I am looking for a crystal among 8 crystals that contain aluminium whose maximum zone-centre phonon frequency without LO shift is 363.9 cm⁻¹, give or take 20.0 cm⁻¹. Each candidate is calculated separately with PBEsol+D3(BJ)-ATM in the unnamed code.

From earlier calculations I already have the volume per atom of every candidate. They are listed here.

```
candidate                 volume per atom (Å³)
AlGaIn2Se6 (P-6m2)                       23.63
YAlO3 (I4/mcm)                            9.83
YAlO3 (cubic perovskite)                  9.78
AlCu (WC type)                           12.78
YAlO3 (Imma)                              9.91
AlGaIn2O6 (P-6m2)                        11.10
Al3AsP2 (P3m1)                           20.76
AlGaIn2S6 (P-6m2)                        20.19
```

Earlier results for crystals that contain aluminium show that those with a larger volume per atom mostly have a lower maximum zone-centre phonon frequency without LO shift. This relation guides the choice among the candidates.

The first candidate is YAlO3 (Imma), with a maximum zone-centre phonon frequency without LO shift of 775.8 cm⁻¹. Above the target, so next comes Al3AsP2, whose volume per atom is larger at 20.76 Å³. It gives 445.2 cm⁻¹. From the last two runs, a straight line reaches the target at a volume per atom of about 23.43 Å³. I took AlGaIn2Se6 (23.63 Å³), the nearest one left, and got 367.6 cm⁻¹. This crystal meets the criterion, so I stopped after three runs.